The aim is to find, among 11 crystals of space group R-3m, one with an elastic constant C11 of 418.11 GPa, within 10.00 GPa. Candidates are calculated one after another with PET-OMat-S in UPET 0.3.1. The mean nearest-neighbour distance of each candidate is known from earlier calculations:

```
candidate,mean nearest-neighbour distance (Å)
Fe2Co4AgSi,2.3925
ScTlSe2,2.8848
ZnSiN2,2.0032
ZrNb6N7,2.2237
YbMnO2,2.3129
Ag3Au3Sn2,2.8858
Co2Ni2Pt,2.4827
LiFe6Si4,2.3996
LaCo2Si,2.4883
Cd4SnSe5,2.8891
YAlN2,2.2165
```

The search relies on a trend seen in earlier results for crystals of space group R-3m. Those with a larger mean nearest-neighbour distance mostly have a lower elastic constant C11.

First comes YbMnO2, with an elastic constant C11 of 207.25 GPa. The value lies below the target, so the next candidate needs a smaller mean nearest-neighbour distance. YAlN2, with 2.2165 Å, gives 311.66 GPa. The result is below the target. A crystal with a smaller mean nearest-neighbour distance is next, ZnSiN2 at 2.0032 Å, and it gives 484.25 GPa. The search ends without a match. Based on the results so far and the rule that guided the search, the wanted crystal should have a mean nearest-neighbour distance between 2.0032 Å and 2.2165 Å. None of the untried candidates falls in that range. The closest result was that of ZnSiN2, at 484.25 GPa.